## Candidates from crystals of space group P4/mmm with a prescribed maximum zone-centre phonon frequency without LO shift

We sought, among 12 crystals of space group P4/mmm, a crystal with a maximum zone-centre phonon frequency without LO shift of 518.85 cm⁻¹, within 20.00 cm⁻¹. The maximum zone-centre phonon frequency without LO shift was calculated for one candidate at a time with PET-OMat-S in UPET.

The mean atomic mass of each candidate is already known and is listed below.

| candidate | mean atomic mass (u) |
|---|---|
| CoRu | 80.00 |
| FeNi2Mo | 67.30 |
| Mn4Co3Ni | 56.91 |
| Sr2VMnO6 | 37.71 |
| Fe2Pd5Pt | 104.86 |
| La2ZnRh | 111.53 |
| Co2NiIrGe4 | 82.41 |
| Fe4Co3Pt | 74.41 |
| Cr5AlSi4 | 39.93 |
| KLaCr2O6 | 37.80 |
| NbAlPb2O6 | 63.03 |
| Sr3HfMn2O9 | 46.35 |

For crystals of space group P4/mmm, earlier calculations indicate that the maximum zone-centre phonon frequency without LO shift is mostly lower where the mean atomic mass is higher. This relation informed the order in which candidates were examined.

1. For Fe2Pd5Pt, taken first, the result is 207.59 cm⁻¹.
2. The result is under the target, so we moved to FeNi2Mo, a crystal with a lower mean atomic mass (67.30 u). Its value is 264.47 cm⁻¹.
3. Being below the target, this result points to a lower mean atomic mass. KLaCr2O6, with 37.80 u, was therefore calculated next and gives 512.29 cm⁻¹.

Its value matches the target of 518.85 cm⁻¹ within the tolerance, so this is the crystal being looked for.